# Setting the volume per atom of Cu (fcc) by varying the share of Cu replaced by Al

Which share of Cu replaced by Al gives Cu (fcc) a volume per atom of 11.9 Å³, within 0.2 Å³? We address this with PET-OMat-S calculations in UPET. Calculations are available only at 0, 25, 50, 75 and 100 %.

Our first run uses 50 % and returns 13.3 Å³. The result lies above the target. A second run at 75 % is needed to find the direction. It yields 15.0 Å³. Fitting a straight line to the last two points gives roughly 29 %. The nearest setting we can use is 25 %. It returns 12.4 Å³. The previous step helped but did not reach the target. We extend to 0 %, which gives 11.8 Å³. The target, 11.9 Å³, is thus met within the tolerance. In total the search took four runs. The exact value 11.9 Å³ corresponds to roughly 4.2 %, by interpolation between the runs.